# The hunt for a set formation energy among crystals that contain indium

Calculations with MACE-MPA-0+D3(BJ) in MACE are made one candidate at a time, to find which of 10 crystals that contain indium has a formation energy of −1.798 eV/atom, within 0.070 eV/atom. The table below lists the volume per atom of each candidate, taken from earlier calculations.

\begin{tabular}{lrr}
\hline
candidate & structure & volume per atom (Å³) \\
\hline
Ga2In2Te2SeS & Cm & 29.0 \\
GaIn3As4 & Pm & 27.3 \\
InGaZnO4 & Imma & 11.8 \\
Sc3InN4 & Pmmm & 11.5 \\
GaInSeS & P3m1 & 25.9 \\
In2SbAs & R3m & 31.7 \\
GaIn2P3 & P3m1 & 24.1 \\
Zn2AlGaIn2O8 & C2/m & 11.5 \\
CuInS2 & P-4m2 & 21.1 \\
Al3Ga2InAs2P4 & P1 & 21.9 \\
\hline
\end{tabular}

Among crystals that contain indium, a larger volume per atom has mostly gone together with a higher formation energy in earlier results, and that pattern guides the search.

The search starts with Zn2AlGaIn2O8, which gives −2.021 eV/atom. To bring the value up, a crystal with a larger volume per atom is chosen: CuInS2, at 21.1 Å³. It gives −0.548 eV/atom. Going by a straight line through the last two results, the target should sit at a volume per atom of about 13.0 Å³. Next comes InGaZnO4 (11.8 Å³), giving −1.831 eV/atom. That matches the target of −1.798 eV/atom, so this crystal is the one sought.